### Setting the transverse speed of sound of TiRu (CsCl type) by pressure

For TiRu (CsCl type), the pressure is sought that brings the transverse speed of sound to 3.79 km/s, within 0.01 km/s, using PBEsol calculations in VASP. Calculations are available only at 0, 3, 6 and 9 GPa.

The search starts at 0 GPa, which gives 3.66 km/s.

An extreme setting was tried first and returned a value below the target. The search continues on the one side left, with 3 GPa, which gives 3.71 km/s.

A straight line through the two latest results meets the target near 7.8 GPa, so the next run uses 9 GPa and gives 3.79 km/s.

The result lies close enough to 3.79 km/s, within the tolerance, and the search is complete.